### Biaxial strain in the (110) plane as a handle on the volume per atom of ThAl2Au2 (P4/nmm)

At which biaxial strain in the (110) plane does the volume per atom of ThAl2Au2 (P4/nmm) come to 19.97 Å³, within 0.03 Å³? Calculations with PBEsol in the unnamed plane-wave code answer this. For this exercise, the available settings are limited to -1.5, -0.75, 0, +0.75 and +1.5 %.

The search begins at +0.75 %, which gives 19.91 Å³.
So far the result is too low, and it is known that stretching a crystal usually gives it more volume. The search therefore continues with +1.5 % and obtains 20.06 Å³.
Between the neighbouring settings +0.75 % and +1.5 %, the results bracket 19.97 Å³, yet both miss the tolerance. Of the two, +0.75 % comes closest with 19.91 Å³. Interpolating linearly, the target would be reached near +1.05 %.